## Selection of a crystal from films with (11-20) faces by its surface energy

Sought: a crystal among 11 films with (11-20) faces whose surface energy is 1.3 J/m², within 0.1 J/m². The surface energy is obtained with PBEsol in CP2K 2026.2, for one candidate at a time.

For each candidate, the mean nearest-neighbour distance had already been calculated. These values are collected in the table below.

```
candidate        crystal structure    film  mean nearest-neighbour distance (Å)
AlInSbP(11-20)                P3m1   4.3 Å                                2.461
TaN(11-20)                 WC type  10.2 Å                                2.152
Si2GeC(11-20)                  R3m   3.4 Å                                1.943
NiCuSb2(11-20)               P-3m1   8.1 Å                                2.529
LaYS3(11-20)                  P3m1   9.0 Å                                2.669
NiAs(11-20)              NiAs type   5.5 Å                                2.339
SiSn(11-20)              NiAs type   7.6 Å                                2.783
CaCuP(11-20)              P6_3/mmc   6.0 Å                                2.442
GeSnTeSe(11-20)                R3m   6.3 Å                                2.671
Tl3IBr2(11-20)               P-6m2   6.8 Å                                3.162
PtTeSe(11-20)                 P3m1   5.9 Å                                2.524
```

Among films with (11-20) faces, a larger mean nearest-neighbour distance has mostly been found together with a lower surface energy in earlier results, and the selection was guided accordingly.

First, Tl3IBr2(11-20) is calculated, giving a surface energy of 0.2 J/m². With the result too low, GeSnTeSe(11-20) is taken next, as its mean nearest-neighbour distance of 2.671 Å is smaller. It gives 0.4 J/m². Since the value is too low, a candidate with a smaller mean nearest-neighbour distance is chosen. NiAs(11-20) (2.339 Å) gives 1.3 J/m². The target of 1.3 J/m² is matched within the tolerance by this crystal, and the search was closed after three runs.